We searched 9 crystals that contain palladium for a density of states near the Fermi level of 0.386 states/eV per atom within 0.020 states/eV per atom, running r2SCAN+D3(BJ) in GPAW on one candidate at a time. The mean atomic mass was already known for each candidate and is listed below.

| candidate | structure | mean atomic mass (u) |
|---|---|---|
| PdBi2 | I4/mmm | 175 |
| PdSe2 | Pnnm | 88 |
| TaNbPdS6 | Cm | 64 |
| Ta2PdSe6 | C2/m | 105 |
| PdBi2 | C2/m | 175 |
| PdPtTe2S2 | Pm | 103 |
| PdPtTeS | R3m | 115 |
| Nb2PdSe3S3 | Cm | 69 |
| Nb2PdS6 | C2/m | 54 |

We relied on a trend seen earlier for crystals that contain palladium, where those with a higher mean atomic mass mostly also had a higher density of states near the Fermi level. First, PdSe2 (Pnnm) was calculated and gave 0.543 states/eV per atom. To bring the value down, we picked Nb2PdS6, with a lower mean atomic mass of 54 u, and obtained 0.134 states/eV per atom. A straight line through the last two results put the target at a mean atomic mass of about 75 u. Of those left, Nb2PdSe3S3 came nearest, at 69 u, and gave 0.152 states/eV per atom. The search ended without a match. Going by the results so far and the rule that guided the search, the wanted crystal should have had a mean atomic mass between 69 u and 88 u, but none of the untried candidates fell in that range. The closest result was that of PdSe2 (Pnnm), at 0.543 states/eV per atom.